Below, the pressure is varied for La2AlFeO6 (P4/mmm) until its volume per atom lies within 0.050 Å³ of 9.949 Å³. The calculations were done in VASP with PBEsol. Results can be looked up for the settings 0, 5, 10 and 20 GPa, but not for any intermediate setting.

The search begins with a run at 0 GPa. The result is 10.861 Å³. We know that pressure lowers the volume per atom. With the value too high, the next run uses 10 GPa and gives 10.387 Å³.

A straight line through the two latest points meets the target at roughly 19.2 GPa, so the next run is at the nearest available setting, 20 GPa. It yields 9.950 Å³. The target is reached at 20 GPa, where the value is 9.950 Å³. That took three runs altogether.